Goal: a density of 5.543 g/cm³, to within 0.100 g/cm³. The candidates are 13 crystals that contain silicon. LDA calculations in CP2K 2026.2 are run for one at a time.

For every candidate, the mean atomic mass is known in advance:

| candidate | mean atomic mass (u) |
|---|---|
| MgSiP2 (R-3m) | 28.58 |
| SiGe4Sn3 (Fmm2) | 84.34 |
| Si7SnC8 (Cm) | 25.71 |
| Si2Ge (Cm) | 42.93 |
| ZrSiGe2 (Pmm2) | 66.14 |
| Si3Sn (Fmm2) | 50.74 |
| Si3Sn (Pm) | 50.74 |
| AlSiS (R-3m) | 29.04 |
| Mg2Si (antifluorite) | 25.56 |
| Ge2SiN4 (I-42d) | 32.77 |
| Si2Sn (P6/mmm) | 58.29 |
| Si3Ge4Sn3 (Cm) | 73.09 |
| Si2SnC3 (P3m1) | 35.15 |

A rule from earlier results applies to crystals that contain silicon. Those with a higher mean atomic mass mostly have a higher density. So the mean atomic mass guides the choice.

1. Candidate one is Si3Sn (Pm). Its calculated density is 3.742 g/cm³.
2. Below target, so the search turns to a higher mean atomic mass. SiGe4Sn3 has 84.34 u and gives 5.506 g/cm³.

It meets the tolerance. This crystal is the answer, found after two runs.